### Which of the crystals that contain tellurium has the wanted effective hole mass

Which of 13 crystals that contain tellurium comes to an effective hole mass of 1.830 mₑ, give or take 0.060 mₑ? To find out, r2SCAN calculations in GPAW are run for one candidate at a time. Earlier calculations have already provided the minimum direct gap of every candidate, summarised in the table that follows.

```
candidate              minimum direct gap (eV)
Zn5Te4Se (Cm)                            1.649
Pb7Te3Se3S (Cm)                          0.762
Zn2CdTe3 (C222_1)                        1.549
Cs3AuTe (P6_3/mmc)                       2.321
KTeCN (Pbcm)                             3.269
Cd4TeSeS2 (Amm2)                         0.746
Mg3Te2Se (Imm2)                          2.853
TiRuTe (half-Heusler)                    1.684
Na2Li2TeSe (R3m)                         2.697
ZnCdTe2 (P-4m2)                          1.378
Ge5Te4S (Cm)                             0.794
PbTe (P6_3/mmc)                          1.350
GaInTeSe (Ima2)                          0.734
```

Earlier results for crystals that contain tellurium show that those with a larger minimum direct gap mostly have a larger effective hole mass, and this guides the choice of candidates.

The calculation for TiRuTe, the first candidate, yields an effective hole mass of 0.564 mₑ. To bring the result up, a crystal with a larger minimum direct gap is needed, and Mg3Te2Se, with a minimum direct gap of 2.853 eV, gives 0.773 mₑ. The value is too low, which points to a larger minimum direct gap. The next choice, KTeCN at 3.269 eV, yields 1.795 mₑ. The value is close enough to the target of 1.830 mₑ, so the search ends with this crystal.